# Searching crystals of three elements for a target minimum direct gap

The question here is which of the 12 crystals of three elements comes to a minimum direct gap of 1.8 eV, to within 0.1 eV. Calculations are done one candidate at a time, with B3LYP in VASP. The crystal structures had been relaxed beforehand with rev-vdW-DF2, not with the method used for these calculations. Each candidate's mean atomic mass, known in advance, is as follows.

```
candidate	mean atomic mass (u)
ZnSnS2 (P-6m2)	62
ZnSnO2 (P4mm)	54
Sc2Ge2S5 (P-3m1)	44
As4Te3S3 (Cm)	78
VBO4 (Cmmm)	21
ZnSnO2 (C2/m)	54
ZnSnS2 (R-3m)	62
NbBO4 (Cmmm)	28
Sc2Ge2Te5 (P-3m1)	97
Sc2Ge2Se5 (P-3m1)	70
HgSnS2 (P-6m2)	96
CdSnS2 (P-6m2)	74
```

The choice was guided by earlier results for crystals of three elements: where the mean atomic mass is higher, the minimum direct gap is mostly smaller. HgSnS2 is calculated first and gives 1.1 eV. With the result too low, the next choice is Sc2Ge2Se5, which has a lower mean atomic mass (70 u). The calculation gives 1.8 eV. As this is close enough to the target of 1.8 eV, no further crystals were examined.